This search looks for the biaxial strain in the (0001) plane that brings the in-plane stress of ZrSnSe2S2 (P3m1) to −3.8 GPa, within 0.4 GPa, using PET-MAD-S 1.6+D3(BJ) in UPET. Calculations are available at -2.4, -1.2, +1.2 and +2.4 % and at no other settings.

The first run, at −1.2 %, gives −1.8 GPa. Current result too high, and more stretching needs more tensile stress, so the search moves to −2.4 %. Result: −3.7 GPa. This is within the tolerance, so the search ends.